We want to find the pressure that brings the lattice parameter a of Ga2PN (P-3m1) to 3.264 Å, within 0.002 Å. The lattice parameter a is calculated with rVV10, using the unnamed code. Runs are possible at 0, 1.5, 3 and 4.5 GPa and at no other setting.

At 1.5 GPa, the first calculation gives 3.252 Å. The value so far is too low. Since pressure usually shortens the lattice parameters, the next run moves to 0 GPa, which gives 3.265 Å. With this result inside the tolerance, the search for 3.264 Å is complete after two runs.